Task: find the biaxial strain in the (100) plane at which the volume per atom of PdSn4 (Ccce) reaches 24.671 Å³, within 0.030 Å³. Calculations use PBE in VASP 6.6.1. Runs are possible at -2.25, -1.5, -0.75 and 0 % only.

We begin at -1.5 % and get 24.465 Å³. The last result was too low. The next step follows because stretching a crystal usually gives it more volume. It is -0.75 %, which gives 24.687 Å³.

This falls within the tolerance, and the search is done. By interpolation, the setting for exactly 24.671 Å³ is about -0.804 %.